Among 14 crystals of space group P6/mmm, a crystal with a mean nearest-neighbour distance of 3.060 Å (tolerance 0.030 Å) is sought. Each candidate is calculated separately with PET-OMat-S in UPET.

The mean atomic mass of each candidate is already known and is listed below.

| candidate | mean atomic mass (u) |
|---|---|
| PrNi2Si3 | 57.09 |
| NaLaCu10 | 66.45 |
| LaOs3Sn2 | 157.84 |
| LaCu2 | 88.67 |
| CsW3O9 | 63.72 |
| LaZn3Pb2 | 124.91 |
| ScH2Cl | 20.61 |
| CaZrNi10 | 59.85 |
| LaCu3Sn2 | 94.49 |
| Li3As | 23.94 |
| Li2Zn | 26.42 |
| ZrCo3P2 | 55.00 |
| CrP2 | 37.98 |
| BaGa2 | 92.26 |

Selection rule, valid for crystals of space group P6/mmm: a higher mean atomic mass mostly indicates a larger mean nearest-neighbour distance, according to earlier results. Starting with CrP2, the calculation yields a mean nearest-neighbour distance of 2.451 Å. The value is too low. LaZn3Pb2, with its higher mean atomic mass of 124.91 u, is calculated next and yields 3.050 Å. This is the crystal that was looked for. No further candidates are examined.